Finding the biaxial strain in the (100) plane that gives Si6GeC (Cm) a chosen density

This section determines the biaxial strain in the (100) plane that brings the density of Si6GeC (Cm) to 3.072 g/cm³ within 0.007 g/cm³. The calculations use PBEsol in GPAW. The setting must come from the list -3.6, -2.4, -1.2 and 0 %, as these are the only values at which a run is possible.

A first calculation at −1.2 % returns 2.971 g/cm³. The value so far is too low. Since stretching a crystal usually lowers its density, the next run moves to −2.4 %, which gives 3.021 g/cm³.

Drawing a straight line through the last two results, we expect the target at about −3.6 %. The nearest setting we can use is −3.6 %, which yields 3.070 g/cm³. This meets the target 3.072 g/cm³ within the tolerance and ends the search after three runs.

All runs from the preceding discussion appear in the table below in the order of their execution.

```
strain (%)	density (g/cm³)
-1.2	2.971
-2.4	3.021
-3.6	3.070
```